Hunting for a particular band gap among crystals that contain lutetium

Here the search runs over 15 crystals that contain lutetium: the aim is a band gap of 1.2 eV, within 0.2 eV, and each candidate is calculated on its own with PBEsol in GPAW. The formation energy of every candidate is known from earlier calculations and is listed here.

```
candidate      structure  formation energy (eV/atom)
Rb3Lu2P3            R-3m                       -0.41
LaLu2YB16             Pm                       -0.57
LaLu2AlO6           I4/m                       -2.91
CeLuMgGe2           Cmmm                       -0.69
Lu2Si2O7           Fd-3m                       -3.17
Lu2AlBiO6           I4/m                       -2.41
LuPdSb      half-Heusler                       -1.08
Lu2ScAlO6             R3                       -3.37
LuBO3               R-3c                       -3.11
LuPO4             P2_1/c                       -2.97
LuZnSn      half-Heusler                       -0.34
LuAlNiRe           F-43m                       -0.03
Lu2TiNbO7             Cm                       -3.16
Lu2Co5RuB4          Cmmm                       -0.55
LuScTaNbO8            P2                       -3.21
```

Previous results for crystals that contain lutetium suggest a useful rule: where the formation energy is higher, the band gap is mostly smaller. The search makes use of this.

The search opens with LaLu2YB16, and the result is 0.0 eV. Since the value is below the target, a crystal with a lower formation energy comes next. LuPdSb, whose formation energy is -1.08 eV/atom, yields 0.2 eV. The last result is too low. Going to a lower formation energy means LaLu2AlO6, with -2.91 eV/atom, and its result is 1.9 eV. Joining the last two results with a straight line gives a formation energy of about -2.16 eV/atom for the target, and among the remaining crystals Lu2AlBiO6 (-2.41 eV/atom) lies nearest. Its result is 1.2 eV. This crystal is the one the search set out to find.